**Screening crystals with the Heusler structure that contain germanium by Fermi velocity**

Which of 11 crystals with the Heusler structure that contain germanium has a Fermi velocity of 4.77 ×10⁵ m/s, within 0.20 ×10⁵ m/s? Candidates are calculated one at a time, using PBEsol in GPAW. The table lists the mean nearest-neighbour distance for each candidate. The values come from earlier calculations.

| candidate | mean nearest-neighbour distance (Å) |
|---|---|
| ZnNi2Ge | 2.48 |
| Co2PtGe | 2.54 |
| Ni2HgGe | 2.62 |
| LiPd2Ge | 2.60 |
| LiNi2Ge | 2.43 |
| Co2PdGe | 2.52 |
| MnNi2Ge | 2.48 |
| InAg2Ge | 2.91 |
| BeCo2Ge | 2.36 |
| InNi2Ge | 2.61 |
| AgPd2Ge | 2.70 |

Among crystals with the Heusler structure that contain germanium, a larger mean nearest-neighbour distance mostly goes with a higher Fermi velocity. Earlier results show this. The choice of candidate follows it.

1. The search starts with Ni2HgGe. The result is 5.28 ×10⁵ m/s.
2. That is too high. The next candidate has a smaller mean nearest-neighbour distance: LiPd2Ge, at 2.60 Å. It gives 7.16 ×10⁵ m/s.
3. Against expectation, LiPd2Ge moved the result away from the target. The mean nearest-neighbour distance does not explain everything. Since the value is too high, I pick LiNi2Ge, whose mean nearest-neighbour distance is smaller at 2.43 Å. Result: 4.83 ×10⁵ m/s.

The result matches 4.77 ×10⁵ m/s. This crystal is the answer.